This search asks which share of Sn replaced by Ge gives Si3Sn (P3m1) a Debye temperature of 436.9 K, to within 5.0 K. Each step is an r2SCAN calculation in the unnamed code. Only the settings 0, 33.3, 66.7 and 100 % are available for calculation.

We start at 100 % and obtain 547.8 K.
No setting lies past the first one, and that first run gives a value that is too high. The search therefore turns to the remaining side and tries 66.7 %, which produces 507.5 K.
A straight line through the last two runs reaches the target at about 8 %. The nearest available setting is 0 %, and it gives 438.7 K.
This one is within the tolerance, and the search finishes.